This section looks for the pressure that gives HfMoCN (P-6) a volume per atom of 11.54 Å³, allowing a tolerance of 0.02 Å³. The calculations were carried out with r2SCAN in VASP. The calculations were limited to the settings 0, 4, 8 and 12 GPa. Any answer therefore refers to one of these values rather than to a point in between.

The first run, at 12 GPa, gives 11.39 Å³.
It is known that pressure lowers the volume per atom. As the result up to this point was too low, this pointed towards 4 GPa, which gave 11.71 Å³.
A straight line through the last two runs reaches the target at about 8.3 GPa. The nearest available setting is 8 GPa, which gives 11.55 Å³.
Since this is within the tolerance, the search stopped at this point, having taken three runs.